## Selecting one of the crystals of space group Cm by bulk modulus

I looked among 12 crystals of space group Cm for a bulk modulus of 108.26 GPa, within 5.00 GPa. The bulk modulus was calculated for one candidate after another, with PET-OMat-S in UPET 0.3.1. Values of the mean nearest-neighbour distance from earlier calculations are available for all candidates. They are listed here.

```
candidate       mean nearest-neighbour distance (Å)
Si8GeSn2C                                     2.293
Co2NiRhRu                                     2.521
Al3Ga2As2N3                                   2.128
Mg3CdO4                                       2.022
AlGa3Sb2P2                                    2.473
SiGe3Sn2                                      2.528
CaMnSeS                                       2.727
TaW5N6                                        2.199
Ge2SnPb                                       2.723
Nb5TeSeS2                                     2.593
TaSi4Ge5                                      2.429
Sr2Mg3CdBi2Sb2                                3.026
```

I relied on a trend seen in earlier results for crystals of space group Cm: where the mean nearest-neighbour distance is larger, the bulk modulus mostly falls. I started with Sr2Mg3CdBi2Sb2, which gives 35.01 GPa. Since the result is too low, the next candidate has a smaller mean nearest-neighbour distance. I chose Ge2SnPb (2.723 Å), which gives 39.90 GPa. Too low, so I looked for a smaller mean nearest-neighbour distance and took Co2NiRhRu (2.521 Å). The result is 167.15 GPa. A straight line through the last two results puts the target at a mean nearest-neighbour distance of about 2.614 Å. Of the remaining candidates, Nb5TeSeS2 comes closest (2.593 Å), and it gives 110.40 GPa. This crystal is the one I was looking for.